**Setting the density of HfTiPb2O6 (Fm-3m) through the biaxial strain in the (001) plane**

Target: a density of 9.01 g/cm³ for HfTiPb2O6 (Fm-3m), within 0.02 g/cm³. The setting varied is biaxial strain in the (001) plane, and each run is carried out with SevenNet-l3i5 in SevenNet 0.13.0. The permitted settings are fixed at 0, +0.75, +1.5 and +2.25 %, and no other values can be requested.

At 0 %, the initial run yields 9.14 g/cm³.
At this point the result is too high. It is known that stretching a crystal usually lowers its density, so the search moves to +0.75 %, obtaining 9.06 g/cm³.
A straight line through the last two runs reaches the target at about +1.22 %. The nearest available setting is +1.5 %, which gives 8.97 g/cm³.
No setting meets the tolerance. The target of 9.01 g/cm³ lies between the results for the neighbouring settings +0.75 % and +1.5 %, but neither is close enough. The nearer is +1.5 %, at 8.97 g/cm³. A straight line between the two results reaches the target at about +1.17 %.